Calculations with MACE-MPA-0+D3(BJ) in MACE 0.3.16 were run on one candidate at a time to find which of 10 crystals of space group P-3m1 had a mean nearest-neighbour distance of 2.42 Å, within 0.03 Å. Each candidate is listed below with its mean atomic mass, which was known before the search.

```
candidate,mean atomic mass (u)
In2TeSe,109.05
Ce2SnO6,54.99
ZnH2O2,19.88
GaInSe2,85.62
BaSr2Hf3O9,66.14
Zr2Hf3S10,69.23
ZnAl2SnO6,33.40
Mo2SeS3,61.18
Hf2SeS3,88.69
WMoSe4,99.28
```

For crystals of space group P-3m1, earlier results indicated that mean nearest-neighbour distance mostly rose with mean atomic mass, with a higher mean atomic mass giving a larger mean nearest-neighbour distance. Candidates were chosen accordingly. The search began with GaInSe2, whose mean nearest-neighbour distance came out as 2.57 Å. The result was above the target, so the next candidate had a lower mean atomic mass. This was Zr2Hf3S10 (69.23 u), which gave 2.55 Å. To bring the value down toward the target, Mo2SeS3 was taken next for its lower mean atomic mass of 61.18 u. The result was 2.43 Å. With a result within the tolerance around the target of 2.42 Å, this crystal was taken as the match after three runs.